Problem: at which biaxial strain in the (001) plane does the band gap of Zn2Al3GaO8 (Cm) reach 2.275 eV, to within 0.006 eV? We answer this with PBEsol+D3(BJ) calculations in SIESTA. The crystal structures had been relaxed with PBE before these calculations. Keep in mind that calculations are available only at -1.5, -0.75, 0, +0.75 and +1.5 %, so the answer has to be one of these settings.

We start at 0 % and obtain 2.229 eV. The value is below the target. With only one point we cannot yet tell the direction, so we try -0.75 %, which gives 2.263 eV.

Continuing in the same direction to -1.5 %, we find 2.292 eV. Neither -1.5 % nor -0.75 % gives a result within the tolerance, although the target of 2.275 eV lies between them and they are adjacent settings. The closest result is the one for -0.75 %, namely 2.263 eV. A straight-line estimate between the two places the target at about -1.06 %.